## Finding the biaxial strain in the (001) plane that gives Ta3VO10 (Amm2) the wanted density

We're searching for the biaxial strain in the (001) plane that gives Ta3VO10 (Amm2) a density of 5.582 g/cm³, plus or minus 0.010 g/cm³, by running PET-OMAD-S in UPET at several settings. Runs exist for -1.6, -0.8, 0, +0.8 and +1.6 %. Those are the only settings we can pick from.

We start at 0 % and get 5.483 g/cm³. The value so far is too low. We know that stretching a crystal usually lowers its density, so the next setting should lie on the side that corrects this. That points to −0.8 %, which gives 5.543 g/cm³. A straight line through the last two results hits the target at roughly −1.32 %. The nearest setting to that is −1.6 %, which gives 5.605 g/cm³. The search stops with no setting found. The two neighbours −1.6 % and −0.8 % bracket the target, 5.582 g/cm³, but both results are outside the tolerance. We report −1.6 % as the closest, at 5.605 g/cm³, and note that a straight line between the two results reaches the target at about −1.30 %.

The table below gathers the runs we just walked through, listed in the order they were done.

| strain (%) | density (g/cm³) |
|---|---|
| 0 | 5.483 |
| −0.8 | 5.543 |
| −1.6 | 5.605 |